The question here is which of 8 crystals of space group R-3m that contain copper has a basal-plane Drude plasma energy of 7.44 eV, within 0.04 eV. The basal-plane Drude plasma energy is calculated with PBE in VASP, one candidate at a time.

The volume per atom of each candidate is known from earlier calculations and is listed below.

<table>
<tr><th>candidate</th><th>volume per atom (Å³)</th></tr>
<tr><td>CuPt</td><td>14.008</td></tr>
<tr><td>NiCu</td><td>11.332</td></tr>
<tr><td>Co2NiCu</td><td>11.150</td></tr>
<tr><td>CuMo3</td><td>15.302</td></tr>
<tr><td>AlCu</td><td>13.817</td></tr>
<tr><td>Al3Cu</td><td>15.188</td></tr>
<tr><td>Cu3Rh</td><td>12.684</td></tr>
<tr><td>Co3Cu</td><td>11.140</td></tr>
</table>

Among crystals of space group R-3m that contain copper, a larger volume per atom has mostly gone with a higher basal-plane Drude plasma energy in earlier results. We use this to pick the next candidate.

Starting with Al3Cu, we obtain 9.61 eV.

The result lies above the target, so the search moves to a smaller volume per atom. NiCu, at 11.332 Å³, gives 5.88 eV.

Drawing a straight line through the last two results, we expect the target near a volume per atom of 12.945 Å³. Cu3Rh, with 12.684 Å³, is the nearest remaining candidate and gives 6.77 eV.

From a linear estimate based on the last two results, the target should lie at a volume per atom of roughly 13.702 Å³. We take AlCu, whose volume per atom of 13.817 Å³ is nearest, and get 7.44 eV.

So this is the crystal that was looked for, and no further candidates need to be checked.